We searched among 14 crystals of three elements for one with a mean nearest-neighbour distance of 1.948 Å, within 0.040 Å, calculating the mean nearest-neighbour distance with PBE in SIESTA 5.4.2 for one candidate at a time. Each candidate's mean atomic mass was known beforehand and is given in the table below.

```
candidate  structure  mean atomic mass (u)
Y2MgSe4        P-6m2                 74.00
SrPd2Sb2      P4/nmm                108.80
Co2Ir2Ru      I4/mmm                120.68
GePbS4          Cmmm                 68.01
Mg4Te3Se       P-4m2                 69.87
SrPbO2        P4/mmm                 81.70
YScO3           P3m1                 36.37
CdHg5Te6          Pm                156.75
Si2GeN4        I-42d                 26.40
Na3VO4         I-42m                 22.99
ZnCdO2           R3m                 52.45
CoNi3Ge4          Pm                 65.69
HfMoS4         P-4m2                 67.11
K2SeO          P-6m2                 43.29
```

For crystals of three elements, a higher mean atomic mass has mostly been found alongside a larger mean nearest-neighbour distance in earlier results, which informed the order in which candidates were examined. For the first candidate, Y2MgSe4, we obtain a mean nearest-neighbour distance of 2.658 Å. As the value lies above the target, the search continued with Na3VO4, which has a lower mean atomic mass of 22.99 u and gives 1.962 Å. The search concludes with Na3VO4, whose value of 1.962 Å lies within the tolerance, after two runs.